The search seeks, among 11 crystals that contain iodine, one with a band gap of 0.9 eV to within 0.1 eV, calculating each candidate in turn with PBEsol in the unnamed code.

Earlier calculations provide the volume per atom for every candidate, as shown below.

| candidate | structure | volume per atom (Å³) |
|---|---|---|
| CuI | zinc blende | 26.2 |
| KI | zinc blende | 60.5 |
| Cs2HfI6 | Fm-3m | 42.5 |
| CuI | P4/nmm | 26.0 |
| PbI2 | 2H-MoS2 type | 37.9 |
| CrI3 | BiI3 type | 29.8 |
| AgI | zinc blende | 33.5 |
| CsI | rock salt | 55.7 |
| LuI3 | ReO3 type | 49.9 |
| CsSnI3 | P4/mbm | 45.3 |
| CdI2 | CdI2 type | 32.6 |

The choice is guided by earlier results for crystals that contain iodine, in which the band gap is mostly larger where the volume per atom is larger.

For KI, the first candidate, the band gap comes out as 4.0 eV.

The value is too high. CrI3 is calculated next, because its volume per atom of 29.8 Å³ is smaller. The result is 0.9 eV.

This crystal is therefore the one sought, and the search ends.